**Screening crystals of space group Cm for a chosen maximum zone-centre phonon frequency without LO shift**

Target: a maximum zone-centre phonon frequency without LO shift of 288.43 cm⁻¹, with a tolerance of 20.00 cm⁻¹, from a pool of 10 crystals of space group Cm. We calculate candidates one by one with SevenNet-0+D3(BJ) in SevenNet. Earlier calculations give the mean nearest-neighbour distance of each candidate. The table below lists them.

```
candidate     mean nearest-neighbour distance (Å)
ZnSn7O8                                      2.17
Si3Ge3As2P4                                  2.32
W4Te3Se5                                     2.58
Zn3CdO4                                      2.01
Cs2Cu2Br3Cl3                                 2.68
BiSb3Te5Se                                   2.97
PtSn2SeS5                                    2.47
Ga2In2SeS3                                   2.40
Sc2Cd3SnO8                                   2.09
HfTi2VO8                                     1.88
```

We can use what is known for crystals of space group Cm. In earlier results, those with a larger mean nearest-neighbour distance mostly had a lower maximum zone-centre phonon frequency without LO shift, so that is how we pick.

For Sc2Cd3SnO8, the first candidate, the maximum zone-centre phonon frequency without LO shift is 662.40 cm⁻¹. That is too high, so the next pick has a larger mean nearest-neighbour distance: W4Te3Se5, at 2.58 Å. It gives 275.45 cm⁻¹. This is the crystal we were after, found after two runs.